Calculations with HSEsol in VASP are used to determine the biaxial strain in its plane at which Ga4Se3S (single layer) reaches a band gap of 3.08 eV, allowing a deviation of 0.02 eV. The crystal structures used in these calculations had previously been relaxed with PBEsol. Calculations are available only at -1, -0.5, 0 and +0.5 %, so the answer can be given only in terms of these settings.

The first run, at 0 %, gives 3.05 eV. This is too low, and a single run does not show in which direction the setting should move, so a second run is made at +0.5 %, giving 2.96 eV.

Since the step went in the wrong direction, a run on the opposite side, at -0.5 %, follows. It gives 3.13 eV. At this point the search stops without success. The results for -0.5 % and 0 % enclose the target of 3.08 eV, yet these neighbouring settings both miss the tolerance. Of the two, 0 % comes closest with 3.05 eV, and a linear estimate between them puts the target at approximately -0.19 %.